# Screening crystals that contain calcium by band gap

Among 14 crystals that contain calcium, one with a band gap of 5.27 eV, within 0.30 eV, is wanted. The calculations are done with HSE06 in the unnamed plane-wave code, candidate by candidate. The formation energy of each candidate is known from earlier calculations and is listed below.

| candidate | formation energy (eV/atom) |
|---|---|
| CaZn5Te6 (P-31m) | -0.4820 |
| Ba2SrCaAg4Bi4 (C2/m) | -0.7389 |
| CaCuAs (P6_3/mmc) | -0.9450 |
| SrCaO2 (P-3m1) | -2.7365 |
| CaTiF6 (Fm-3m) | -3.8349 |
| Ca3ZrHf2N6 (C2/m) | -1.6298 |
| Ca3PbF8 (Pm-3m) | -3.6393 |
| SrCaO2 (P4/mmm) | -2.8300 |
| CaMnF6 (Fm-3m) | -3.1025 |
| Ca3V2O8 (C2/m) | -2.9152 |
| BaCaGaRuO6 (F-43m) | -2.0204 |
| BaCa3Sb2O (I4mm) | -1.7548 |
| Ca2Ti2O5 (P4/mmm) | -2.9695 |
| Sr4CaO5 (I4/m) | -2.7907 |

In earlier results for crystals that contain calcium, the formation energy and the band gap mostly move in opposite directions, so a higher formation energy points to a smaller band gap. This guides the choice.

1. First, we calculate SrCaO2 (P4/mmm). The result is 4.94 eV.
2. Since the result is below the target, we look for a lower formation energy. Ca2Ti2O5, at -2.9695 eV/atom, gives 0.00 eV.
3. For Ca2Ti2O5, the value moved away from the target, contrary to the rule of thumb. This shows that the formation energy does not decide everything, and we continue. Since the result is below the target, we look for a lower formation energy. CaTiF6, at -3.8349 eV/atom, gives 7.13 eV.
4. The linear estimate from the last two results is a formation energy of about -3.6091 eV/atom. The closest remaining candidate is Ca3PbF8, with -3.6393 eV/atom, and it yields 6.46 eV.
5. Since the result is above the target, we look for a higher formation energy. CaMnF6, at -3.1025 eV/atom, gives 5.57 eV.

This crystal is the one we were looking for, so the search ends after five runs.